**Minimum direct gap among crystals that contain indium**

Given 9 crystals that contain indium, we look for one whose minimum direct gap equals 0.913 eV within 0.200 eV, calculating candidates one by one with HSEsol in VASP. The crystal structures were relaxed beforehand with PBEsol.

The table lists the known mean atomic mass of every candidate.

```
candidate             mean atomic mass (u)
InAlN2 (P4/mmm)                         42
ScInAg2O4 (P-3m1)                       55
AlInO3 (R32)                            38
AlInSbAs (P3m1)                         85
AlGaInSb3 (P3m1)                        96
GaIn3P4 (P-4m2)                         67
GaInO3 (R32)                            47
TaInO4 (P2/c)                           60
AlGaIn4Sb2As4 (P3m1)                    92
```

Among crystals that contain indium, a higher mean atomic mass mostly goes with a smaller minimum direct gap, according to earlier results. The search uses this rule.

Start with InAlN2. The result is 3.576 eV.

The value exceeds the target, so the choice moves to a higher mean atomic mass. GaIn3P4 (67 u) gives 1.540 eV.

This result is too high. A crystal with a higher mean atomic mass is tried next. That is AlInSbAs, with a mean atomic mass of 85 u. It gives 0.650 eV.

The search for a crystal with 0.913 eV ends without a match. The rule and the results so far place the required mean atomic mass between 67 u and 85 u. No untried candidate has mean atomic mass in this range. The closest of the computed values was that of AlInSbAs, namely 0.650 eV.